**The density of Ta2O5 (Pmm2) as a function of biaxial strain in the (001) plane**

For Ta2O5 (Pmm2), the biaxial strain in the (001) plane is sought at which the density equals 8.33 g/cm³ to within 0.02 g/cm³. The calculations employ PBE and were run in VASP. Only the settings -1, 0, +1 and +2 % are open to calculation in the present work.

The initial run was made at 0 % and produced 8.21 g/cm³.

It is established that stretching a crystal usually lowers its density. Given that the value so far is too low, the next setting to examine is −1 %, and its result is 8.33 g/cm³.

This lies within the tolerance of the target, and the search is concluded after two runs.